We want the biaxial strain in the (11-20) plane at which AlGaAsP (R3m) has a density of 3.868 g/cm³, within 0.005 g/cm³. The calculations for this are done with PET-OMAD-S in UPET 0.3.1. One practical point before we go on: calculations can be done only at -1, -0.5, 0, +0.5 and +1 %.

Our first run is at 0 %. It gives 3.911 g/cm³.

Our result is too high, so we need to move the setting. We know that stretching a crystal usually lowers its density. That points us to +0.5 %, which gives 3.883 g/cm³.

A straight line through the last two runs reaches the target at about +0.77 %. The nearest setting available is +1 %, and it gives 3.857 g/cm³.

The settings +0.5 % and +1 % are neighbours, and the target of 3.868 g/cm³ lies between their results, but neither result is within the tolerance. The closest is +1 %, with 3.857 g/cm³. A straight line between the two results reaches the target at about +0.79 %.